Finding the pressure that gives CaSi2 (R-3m) a chosen c-axis product of resistivity and mean free path

We want the pressure at which CaSi2 (R-3m) has a c-axis product of resistivity and mean free path of 34.6 ×10⁻¹⁶ Ω m². A deviation of up to 0.1 ×10⁻¹⁶ Ω m² is acceptable. The calculations use PBEsol in the unnamed plane-wave code. Runs are available only at 0, 1, 2 and 4 GPa.

At 0 GPa, the first run yields 35.7 ×10⁻¹⁶ Ω m².
The first run used an extreme setting. Its value is too high. Only settings on one side remain. The next run uses 2 GPa. It gives 34.2 ×10⁻¹⁶ Ω m².
A straight line through the last two runs reaches the target at about 1.5 GPa. The nearest available setting is 1 GPa. It gives 34.8 ×10⁻¹⁶ Ω m².
The search ends without a match. Settings 1 GPa and 2 GPa sit next to each other. Their results enclose 34.6 ×10⁻¹⁶ Ω m². Neither is close enough. The best run is 1 GPa, giving 34.8 ×10⁻¹⁶ Ω m². A linear estimate places the target at about 1.3 GPa.